A search was made for the pressure at which the density of ScPdSb (half-Heusler) equals 6.978 g/cm³ to within 0.020 g/cm³, using optB88-vdW as implemented in CP2K. Only the settings 0, 1.5, 3 and 6 GPa can be examined, as the runs are restricted to these values.

At 0 GPa, the initial run yields 6.915 g/cm³. It is known that pressure raises the density. As the result so far was too low, the search continued with 3 GPa, yielding 7.113 g/cm³. Drawing a straight line through the last two points suggests a setting of about 1.0 GPa. The calculation at 1.5 GPa, the nearest possible value, gives 7.016 g/cm³. The search thus closes without a match. The results at 0 GPa and 1.5 GPa lie on either side of the target of 6.978 g/cm³, with 1.5 GPa the nearer at 7.016 g/cm³, but neither is within the tolerance. Joining the two results by a straight line puts the target at approximately 0.9 GPa.